## Screening of crystals of three elements for a target value of longitudinal speed of sound

This search concerns 12 crystals of three elements, of which one with a longitudinal speed of sound within 0.200 km/s of 5.519 km/s is to be found. Each candidate is evaluated separately in MACE with MACE-MPA-0. Earlier calculations provide the mean nearest-neighbour distance for every candidate, as shown below.

| candidate | mean nearest-neighbour distance (Å) |
|---|---|
| Cr3MoN2 (Imm2) | 1.9518 |
| Mn2FeCo (Pmm2) | 2.4433 |
| MnFe2Ni5 (Cmmm) | 2.5091 |
| WSiSn (Cmcm) | 2.6871 |
| HgCdSe2 (P4/mmm) | 2.8890 |
| Li2ZnO2 (P2_1/c) | 1.9340 |
| NbWSi4 (Cmmm) | 2.6371 |
| NiPtRu2 (C2/m) | 2.6198 |
| Al4SbP3 (Amm2) | 2.4109 |
| AlIn2Bi3 (P3m1) | 2.8606 |
| YNbO4 (P2_1/c) | 2.0381 |
| ZnSiP2 (P-4m2) | 2.3162 |

Among crystals of three elements, a larger mean nearest-neighbour distance has mostly been found together with a lower longitudinal speed of sound in earlier results, and the search is guided accordingly. A first calculation for Li2ZnO2 gave a longitudinal speed of sound of 5.847 km/s. Since the value was above the target, YNbO4 was tried next, with a larger mean nearest-neighbour distance of 2.0381 Å. The result was 7.378 km/s. Contrary to expectation, YNbO4 gave a result further from the target, so the mean nearest-neighbour distance cannot serve as the sole guide. Further candidates are considered. To bring the value down, the search moved to a larger mean nearest-neighbour distance: Mn2FeCo, with 2.4433 Å, gave 6.211 km/s. A linear estimate from the last two points places the target near a mean nearest-neighbour distance of 2.6836 Å. The closest remaining candidate is WSiSn, at 2.6871 Å, which yielded 5.186 km/s. A straight line through the last two results put the target at a mean nearest-neighbour distance of about 2.6079 Å. Of the remaining candidates, NiPtRu2 came nearest (2.6198 Å) and gave 5.516 km/s. This is within the tolerance of the target, so this crystal is the one sought, and the search was ended after five runs.